For Si7Ge (Amm2), the pressure is sought that gives a minimum optical phonon frequency of 72.5 cm⁻¹, with a tolerance of 0.7 cm⁻¹. All runs use PBEsol in VASP 6.6.1. The protocol allows calculations at 0, 1.5, 3, 4.5 and 6 GPa and at no intermediate or further settings.

Starting at 0 GPa, the calculation yields 86.1 cm⁻¹.

The first run used an end setting of the range and its result was too high, so only settings on one side remain. The next is 1.5 GPa, which gives 82.3 cm⁻¹.

The last two runs, joined by a straight line, place the target at about 5.4 GPa. At 6 GPa, the nearest setting available, the result is 72.3 cm⁻¹.

That lies within the tolerance, and no further runs are needed.

All calculations performed are summarised in the following table, in chronological order.

```
pressure (GPa)  min. optical phonon at Γ (cm⁻¹)
0                                          86.1
1.5                                        82.3
6                                          72.3
```